Finding the share of Ga replaced by Al that gives ZrGa3 (I4/mmm) a target lattice parameter c

At which share of Ga replaced by Al does the lattice parameter c of ZrGa3 (I4/mmm) come to 9.0537 Å, within 0.0050 Å? This is determined here with PET-MAD-S 1.6 calculations carried out in UPET. It should be kept in mind that the runs are restricted to the settings 0, 3.7, 6.67 and 16.67 %.

Starting at 6.67 %, the calculation returns 9.0271 Å. This falls short of the target. To learn which way the setting has to go, a second run is made at 3.7 %, giving 9.0448 Å. The direction of the last step was right, but its size was not sufficient. At 0 %, further along, the calculation gives 9.0685 Å. No available setting meets the target. The neighbouring settings 0 % and 3.7 % give results on either side of 9.0537 Å, but both lie outside the tolerance. Of the two, 3.7 % comes closer, with 9.0448 Å, and a linear interpolation between them places the target at about 2.3 %.